Finding the biaxial strain in the (100) plane that gives Sr3HfTi2O9 (P4/mmm) the wanted strain normal to the plane

Here the target is a strain normal to the plane of 0.38 % for Sr3HfTi2O9 (P4/mmm), within 0.06 %, and the quantity we vary is the biaxial strain in the (100) plane. Calculations are done with PBEsol in VASP. Keep in mind that calculations are available only at -1, -0.5, +0.5 and +1 %, so the answer has to be one of these settings.

The first run, at -1 %, gives 0.54 %.
So far the result is too high. Recall that a crystal that is stretched in a plane usually gets thinner across it. Following that, we try +0.5 % next and obtain -0.25 %.
A linear estimate from the last two points puts the target near -0.70 %. We take the closest setting, -0.5 %, and obtain 0.26 %.
Between -1 % and -0.5 % there is no further setting to try, and neither of them is within the tolerance of the target, which lies between their results. The best we can report is -0.5 %, giving 0.26 %. If we draw a straight line between the two results, it crosses 0.38 % near -0.71 %.

All runs discussed so far are collected below in the order in which they were made.

| strain (%) | normal strain (%) |
|---|---|
| -1 | 0.54 |
| 0.5 | -0.25 |
| -0.5 | 0.26 |